Search over share of Se replaced by S for a wanted maximum zone-centre vibration frequency of As2Se3 (C2/m)

The maximum zone-centre vibration frequency of As2Se3 (C2/m) is to reach 333.6 cm⁻¹ within 2.0 cm⁻¹. The share of Se replaced by S needed is found by calculations with PBE+D3(BJ) in VASP. Of all settings, only 0, 33.3, 66.7, 83.3 and 100 % can be used for runs.

Starting at 0 %, the result is 241.4 cm⁻¹. Since the first run, at an extreme setting, fell short, the remaining candidates all lie on one side. 66.7 % gives 327.1 cm⁻¹.

Right direction, not far enough. Next 100 %: 340.2 cm⁻¹. By a straight line through the last two runs, the target lies at about 83 %. Run at 83.3 %, the nearest available: 338.4 cm⁻¹. Neither 66.7 % nor 83.3 %, the two settings whose results enclose 333.6 cm⁻¹, is within tolerance. 83.3 % is closer, giving 338.4 cm⁻¹. A straight line between them places the target at approximately 76 %.